The formation energy is calculated with LDA in SIESTA 5.4.2 for one candidate at a time, until one of 11 crystals of space group R3m that contain sulfur gives -0.55 eV/atom within 0.02 eV/atom.

From previous calculations, the mean nearest-neighbour distance is available for each candidate. These values are given below.

```
candidate   mean nearest-neighbour distance (Å)
BiSb3Te5S                                 2.985
GeSnBi2S5                                 2.701
Zn5Hg2TeS6                                2.370
GaSb3Te5S                                 2.909
Hg2SeS                                    2.549
Cd5Se4S                                   2.577
GaInS2                                    2.428
InCdPS                                    2.507
MgCdTeS                                   2.534
GeSnTeS                                   2.805
Ge4SnTe4S                                 2.828
```

The choice is guided by a trend seen in earlier results for crystals of space group R3m that contain sulfur: the mean nearest-neighbour distance and the formation energy mostly rise together.

First, GeSnBi2S5 is calculated. Its formation energy is -0.44 eV/atom. Since the value is too high, Cd5Se4S is calculated next for its smaller mean nearest-neighbour distance of 2.577 Å. The result is -0.55 eV/atom. With two runs made in total, this crystal is identified as the one sought.